Which biaxial strain in the (001) plane gives HfTi2NbO8 (Pmmm) a volume per atom of 11.01 Å³? A deviation of up to 0.03 Å³ is accepted. The volume per atom is calculated with PBEsol in CP2K 2026.2. Calculations can be done for -1, 0, +1 and +2 % and for no other setting.

Start at +1 %. This gives 11.36 Å³. The result is too high, and stretching a crystal usually gives it more volume. So −1 % is the next setting. It yields 11.01 Å³. The target is 11.01 Å³, and this result lies within the tolerance. We stop here.